**Looking through films with (110) faces for a wanted electron affinity**

Aim: among 13 films with (110) faces, find one with an electron affinity of 3.69 eV (tolerance 0.09 eV). Each candidate is calculated in turn with WC, using SIESTA. All crystal structures had first been relaxed with PBE.

Previously calculated band gap per candidate:

```
candidate,crystal structure,film,band gap (eV)
HfSnS4(110),I4_1/a,8.8 Å,0.9
HfTiNi2Sn2(110),Pmn2_1,3.8 Å,0.2
AlP(110),zinc blende,13.6 Å,1.0
CaMgGe(110),half-Heusler,4.8 Å,0.8
SiSe2(110),I-42d,8.5 Å,1.9
SiGeSn2(110),Imm2,"8.3 Å, H-capped",1.1
Ba2ZnMoO6(110),Fm-3m,8.7 Å,1.6
Y2Si2SO6(110),–,"11 Å, S at the surface",4.2
HfReTe2S2(110),Imm2,10.5 Å,0.2
Y2Si2SeO6(110),–,"11 Å, Se at the surface",3.9
PbSe(110),rock salt,8.8 Å,1.1
SnC(110),zinc blende,"7.2 Å, H-capped",2.2
SiGe(110),zinc blende,"4.0 Å, H-capped",2.2
```

Past results for films with (110) faces: where the band gap is larger, the electron affinity is mostly smaller. Choosing candidates on that basis. First candidate: HfSnS4(110), electron affinity 4.98 eV. Result above target. Next candidate SnC(110), whose band gap of 2.2 eV is larger. It gives 2.38 eV. The last two results, joined by a straight line, meet the target at a band gap of about 1.5 eV. Of the remaining crystals, Ba2ZnMoO6(110) (1.6 eV) is closest. It gives 3.74 eV. This is the crystal sought (target 3.69 eV). Search stopped after three runs.